### Dependence of the lattice parameter a of TaRu (Imma) on the share of Ru replaced by Os

At what share of Ru replaced by Os does the lattice parameter a of TaRu (Imma) come to 5.4500 Å, within 0.0030 Å? To find out, calculations were run with PET-MAD-S 1.6 in UPET. Calculations are available only at the settings 0, 25, 50, 75 and 100 %.

The first run, at 0 %, gives 5.3892 Å. The result of the first run, made at an end of the range, is too low. Only settings on one side are left, and 50 % comes next, giving 5.4147 Å. The last run came closer but fell short, so the setting is moved further, to 100 %. This gives 5.4481 Å. This is close enough to the target of 5.4500 Å, and the search stops.